# Finding the pressure that gives AgPbBrO (P4/nmm) a wanted lattice parameter a

The question here is which pressure gives AgPbBrO (P4/nmm) a lattice parameter a of 4.0185 Å, within 0.0050 Å. We calculate the lattice parameter a with rVV10, using the unnamed code. For this question, the available settings are 0, 1, 2, 3 and 4 GPa, and we cannot compute any values in between.

The first run, at 0 GPa, gives 4.0284 Å. So far the result is too high. We know that pressure usually shortens the lattice parameters. This points to 1 GPa, which yields 4.0044 Å. The target of 4.0185 Å lies between the results for 0 GPa and 1 GPa, two neighbouring settings, but neither result falls within the tolerance. The closest is 0 GPa, with 4.0284 Å. A straight line between the two results reaches the target at about 0.4 GPa.